Which of 9 films with (11-20) faces has an ionisation energy of 6.06 eV, within 0.10 eV? Candidates are run in turn with HSE06 in VASP 6.6.1. All structures were first relaxed with PBEsol and then used as input. Earlier calculations give the following values of band gap for the candidates.

| candidate | crystal structure | film | band gap (eV) |
|---|---|---|---|
| ZnS(11-20) | wurtzite | 7.6 Å | 3.98 |
| KScO2(11-20) | R-3m | 4.8 Å | 3.27 |
| Pb2TeSe(11-20) | R-3m | 4.4 Å | 1.86 |
| AlGaSbAs(11-20) | P3m1 | 8.4 Å | 1.79 |
| AlCuO2(11-20) | P6_3/mmc | 7.1 Å | 2.95 |
| Sc3C2F(11-20) | P-3m1 | 9.9 Å | 1.27 |
| GaSb(11-20) | wurtzite | 8.6 Å | 1.49 |
| MgZn2S3(11-20) | P3m1 | 7.7 Å | 3.90 |
| YScAlN3(11-20) | P3m1 | 4.8 Å | 1.46 |

For films with (11-20) faces, earlier results link a larger band gap to a mostly higher ionisation energy. The next candidate is chosen on that basis. First candidate: Sc3C2F(11-20). Calculated ionisation energy: 3.59 eV. Below target. The next candidate, KScO2(11-20), has a larger band gap of 3.27 eV and returns 4.51 eV. Too low. Moving to a larger band gap, ZnS(11-20) (3.98 eV) is calculated and yields 6.91 eV. A straight line through the last two results puts the target at a band gap of about 3.73 eV. Of the remaining candidates, MgZn2S3(11-20) (3.90 eV) is nearest. It gives 6.86 eV. Search stopped. Judging by the results and the rule that guided the search, the band gap of the wanted crystal should lie between 3.27 eV and 3.90 eV. None of the candidates left untried has a band gap in that range. The closest result came from MgZn2S3(11-20), at 6.86 eV. In total, four runs were made.